To find the strain along [110] under uniaxial stress at which ZrO2 (P4_2/nmc) attains a minimum direct gap of 3.71 eV, within 0.02 eV, we performed a series of LDA calculations with CP2K 2026.2. Since runs are possible only at 0, +1.2, +2.4 and +3.6 %, the answer is restricted to these values.

Starting at 0 %, we obtain 4.07 eV. With the first run at the edge of the range giving too high a value, the search could continue in one direction only, and the run at +2.4 % then gave 3.84 eV. Drawing a straight line through the last two points suggests that the target is reached at roughly +3.8 %. At the nearest available setting, +3.6 %, the calculation yields 3.71 eV. The result is thus within the tolerance, and the search concluded after three runs in total.